### Search for a given minimum direct gap among crystals that contain magnesium

The question was which of 9 crystals that contain magnesium had a minimum direct gap of 3.2 eV, within 0.1 eV. The minimum direct gap was calculated for one candidate at a time with PBE in VASP. Values of volume per atom from earlier calculations were available for all candidates and are given below.

| candidate | volume per atom (Å³) |
|---|---|
| Mg2HfGeO6 (Cc) | 13.226 |
| MgPbTeSe (R3m) | 28.155 |
| MgSn2O5 (Cmcm) | 13.507 |
| Mg2SnS3 (Immm) | 20.529 |
| MgCdS2 (R-3m) | 19.365 |
| Ba2MgF6 (P-3m1) | 17.306 |
| MgZn2GeO4 (P3m1) | 13.337 |
| MgZn3HgSe5 (R3m) | 25.621 |
| Mg4ZnO5 (R-3m) | 9.704 |

The choice of candidates followed earlier results for crystals that contain magnesium, in which a larger volume per atom mostly came with a smaller minimum direct gap.

MgSn2O5 was calculated first. Its minimum direct gap was 1.9 eV.

The result was too low, so a crystal with a smaller volume per atom was taken next: Mg4ZnO5, whose volume per atom is 9.704 Å³. It gave 3.2 eV.

The crystal therefore met the requirement, and the search stopped here.